## A crystal with a chosen minimum direct gap, picked from crystals of space group P3m1

Target: a minimum direct gap of 2.5 eV, within 0.1 eV. Candidates: 12 crystals of space group P3m1. Each is calculated in turn with r2SCAN in VASP. Known formation energy, taken from earlier calculations, per candidate:

| candidate | formation energy (eV/atom) |
|---|---|
| Mg3Zn3Te5Se | -0.81 |
| ScAlBiN3 | -0.72 |
| Al2InBP4 | -0.30 |
| MgBeCd2Te4 | -0.59 |
| TiSi3O8 | -3.06 |
| Cd4TeSe2S | -0.69 |
| GaIn3N4 | -0.21 |
| SrMg2AsP | -1.16 |
| Mg2Hg2SeS3 | -0.87 |
| Ga3AsN4 | -0.17 |
| AlBAs2 | -0.12 |
| ScAlB2N4 | -0.96 |

For crystals of space group P3m1, earlier results indicate that the minimum direct gap is mostly smaller where the formation energy is higher. The search uses this to decide which candidate to try.

1. The search starts with GaIn3N4. The result is 0.3 eV.
2. This is too low. The next candidate is SrMg2AsP, whose formation energy is lower, at -1.16 eV/atom. It gives 2.5 eV.

This crystal meets the target. Done.